Finding a suitable elastic constant C44 among crystals that contain hafnium

One by one, 14 crystals that contain hafnium are calculated with PET-OMAD-S in UPET, with the goal of finding an elastic constant C44 of 71.1 GPa within 6.0 GPa. Earlier calculations provide the formation energy for all of the candidates, summarised in the table that follows.

```
candidate         formation energy (eV/atom)
Hf3VC2N2 (R3m)                         -1.31
HfSnS4 (I-4)                           -0.73
HfPd2 (I4/mmm)                         -0.81
Hf4Ta5MoSi6 (P3)                       -0.67
Zr2Hf2N3 (R3m)                         -1.70
Hf2TaC3 (I4/mmm)                       -0.94
Hf2NbC2N (I4mm)                        -1.23
HfV2SiC4 (P3m1)                        -0.01
HfTlIrRu (F-43m)                       -0.26
Zr3HfWC5 (R3m)                         -0.77
HfV3N4 (Pm-3m)                         -1.30
Hf3Ge (Pm-3n)                          -0.30
HfW3C4 (P-43m)                          0.29
Hf3TiH8 (I4/mmm)                       -0.58
```

Earlier results give a useful pointer here: among crystals that contain hafnium, those with a higher formation energy tend, in most cases, to have a lower elastic constant C44.

The search starts with Hf3VC2N2, whose elastic constant C44 is found to be 185.0 GPa. As the value is too high, the next candidate should have a higher formation energy. For HfTlIrRu, with -0.26 eV/atom, the calculation gives 113.0 GPa. Since the value is too high, we move to a crystal with a higher formation energy, namely HfV2SiC4 at -0.01 eV/atom. Its result is 76.9 GPa. This crystal is therefore the one being looked for, and the search stops.